This memo records a search among 13 crystals of two elements for a density of 9.405 g/cm³ within 0.500 g/cm³, calculating one candidate at a time with PBEsol in VASP. For guidance, the already known mean atomic mass of the candidates is tabulated below.

| candidate | structure | mean atomic mass (u) |
|---|---|---|
| Cr2Te3 | P-31c | 97.4 |
| Si5C3 | P-43m | 22.1 |
| NiMo3 | Cu3Au type | 86.6 |
| TaTe2 | Pa-3 | 145.4 |
| TaW3 | Pm-3n | 183.1 |
| Sn3N4 | P6_3/m | 58.9 |
| HfAl | Pmma | 102.7 |
| TaOs | Imma | 185.6 |
| AlRh | NiAs type | 64.9 |
| LuAu4 | I4/m | 192.6 |
| ScCd4 | I4/m | 98.9 |
| Cu2Sn | P4/nmm | 81.9 |
| Cu6Pt | R-3m | 82.3 |

Guide for crystals of two elements: a higher mean atomic mass mostly means a higher density, according to earlier results. First run: AlRh, giving 7.826 g/cm³. Since the value falls short of the target, Cu2Sn is chosen next for its higher mean atomic mass of 81.9 u. Result: 8.813 g/cm³. By a linear estimate from the last two results, the target lies at a mean atomic mass near 92.1 u. Cr2Te3, at 97.4 u, is the closest remaining candidate and gives 6.833 g/cm³. The value for Cr2Te3 is further from the target than before, which the rule of thumb does not predict. Other factors besides the mean atomic mass apply, and the search proceeds. Since the value falls short of the target, TaTe2 is chosen next for its higher mean atomic mass of 145.4 u. Result: 9.277 g/cm³. This is the crystal sought, and the search ends.